Searching crystals of two elements for a target density

Among 15 crystals of two elements, I search for a density of 8.51 g/cm³ within 0.60 g/cm³, using PBE in Quantum ESPRESSO for one candidate after another. Each candidate's mean atomic mass is known beforehand and appears below.

| candidate | mean atomic mass (u) |
|---|---|
| KP2 (cubic Laves) | 33.68 |
| Li3Bi (P6_3/mmc) | 57.45 |
| MgO (zinc blende) | 20.15 |
| LiIn (CsCl type) | 60.88 |
| NbN (P6_3/mmc) | 53.46 |
| PdTe (NiAs type) | 117.01 |
| RuW2 (P-3m1) | 156.25 |
| RuSi (P6_3/mmc) | 64.58 |
| Be2C (antifluorite) | 10.01 |
| TaW4 (R-3m) | 183.26 |
| ZnAu2 (cubic Laves) | 153.11 |
| Al3Cu5 (P2/m) | 49.83 |
| W4Mo (I4/mmm) | 166.26 |
| ZrO2 (P3_121) | 41.07 |
| MgBe (Pmma) | 16.66 |

In earlier results for crystals of two elements, the density mostly rises with the mean atomic mass, so a higher mean atomic mass points to a higher density. I picked candidates on that basis.

1. MgBe comes first, and its density is 1.87 g/cm³.
2. The last result falls short, so I turn to RuSi, whose mean atomic mass of 64.58 u is higher. This gives 6.27 g/cm³.
3. To bring the value up, I pick PdTe, with a higher mean atomic mass (117.01 u), and get 8.73 g/cm³.

So this crystal is the one I was looking for, found after three runs.